Which of 11 crystals of space group Cm that contain sulfur has a formation energy of −1.002 eV/atom, within 0.020 eV/atom? We calculate the formation energy with PET-OMat-S+D3(BJ) in UPET, one candidate at a time.

We already know the volume per atom of each candidate from previous calculations. The values are as follows.

```
candidate,volume per atom (Å³)
In4Se3S,28.513
Al4Se3S,23.690
Sn3Se4S2,24.798
Cd5PbTeSe3S2,29.917
W2SeS3,18.211
HfSn2Se5S,24.958
Ga4Se3S,23.750
Mg4Te3S,29.884
Mo3TeSeS4,19.018
WMo3S8,17.511
Zn4Te3S,25.910
```

Among crystals of space group Cm that contain sulfur, a larger volume per atom mostly goes with a higher formation energy, according to earlier results. This guides our next pick.

First we calculate Cd5PbTeSe3S2, which gives a formation energy of −0.491 eV/atom. The value is too high. Next comes Mo3TeSeS4, whose volume per atom of 19.018 Å³ is smaller, and it gives −0.832 eV/atom. That is too high, so we turn to a crystal with a smaller volume per atom: WMo3S8, with 17.511 Å³. It gives −0.995 eV/atom. With this crystal the search is complete after three runs, since it is the one we are looking for.